### The pressure at which GaFe6Sn (P-6m2) reaches a target lattice parameter a

The question here is which pressure sets the lattice parameter a of GaFe6Sn (P-6m2) to 5.2886 Å, within 0.0040 Å, and we answer it with PBE calculations in GPAW. Calculations are possible at 0, 2.5, 5 and 7.5 GPa and at no intermediate or further settings.

At 0 GPa, the first run yields 5.3153 Å. The current result is too high. It is known that pressure usually shortens the lattice parameters. The search accordingly steps to 2.5 GPa, where the value becomes 5.2862 Å. This is close enough to the target of 5.2886 Å, which ends the search after two runs.